Target for GaAlAs2 (Pmn2_1): lattice parameter a of 3.975 Å, tolerance 0.008 Å. The setting varied is share of As replaced by P. Calculations use MACE-MPA-0+D3(BJ) in MACE. The grid of settings is fixed at 0, 25, 50, 75 and 100 %, so every run has to use one of these.

The first calculation, at 100 %, returns 3.862 Å. Run one sat at the edge of the available settings and came out too low. With one side left to search, 50 % is next. Result: 3.933 Å. Drawing a line through the last two results gives about 20 %. At 25 % the result is 3.972 Å. At 25 % the result, 3.972 Å, meets the target of 3.975 Å.